Finding the strain along [0001] under uniaxial stress that gives ZrN (NiAs type) its wanted volume per atom

The task: find the strain along [0001] under uniaxial stress that gives ZrN (NiAs type) a volume per atom of 12.656 Å³, within 0.005 Å³. We use SevenNet-0 in SevenNet. Only the settings -1, -0.5, 0, +0.5 and +1 % are available for a run, and the search stays within them.

A first run at 0 % returns 12.681 Å³. At this point the value is too high. The next run uses -0.5 %, because stretching a crystal usually gives it more volume, and it gives 12.657 Å³. This lies within the tolerance, so the search stops after two runs.